Among 11 crystals of space group Cm, the task is to find a crystal whose shear modulus is 17 GPa to within 3 GPa. The shear modulus is calculated with PET-OMAD-S, in UPET, candidate by candidate. The table sets out the mean nearest-neighbour distance of every candidate, as known from earlier calculations.

| candidate | mean nearest-neighbour distance (Å) |
|---|---|
| AlInS3 | 2.38 |
| AlIn2AsP2 | 2.46 |
| Zn3Cd3SeS5 | 2.38 |
| MgZnO2 | 1.97 |
| Al5Ga3As4P4 | 2.37 |
| SiGeSnN4 | 1.90 |
| In4Sb3P | 2.69 |
| Al2Ga2In4Sb3As5 | 2.55 |
| Mg4IBr7 | 2.65 |
| Zr3HfSi8 | 2.56 |
| Sc3AlBN5 | 1.87 |

Among crystals of space group Cm, a larger mean nearest-neighbour distance has mostly gone with a lower shear modulus in earlier results. The choice follows this.

Starting with Al5Ga3As4P4, the calculated shear modulus is 34 GPa. That is too high. The next candidate has a larger mean nearest-neighbour distance: AlIn2AsP2 (2.46 Å), which gives 31 GPa. The last result is too high, so a crystal with a larger mean nearest-neighbour distance comes next: Al2Ga2In4Sb3As5, at 2.55 Å. It gives 26 GPa. As the value is above the target, Mg4IBr7 is chosen next for its larger mean nearest-neighbour distance of 2.65 Å. It yields 18 GPa. This crystal is the one sought, and the search ends.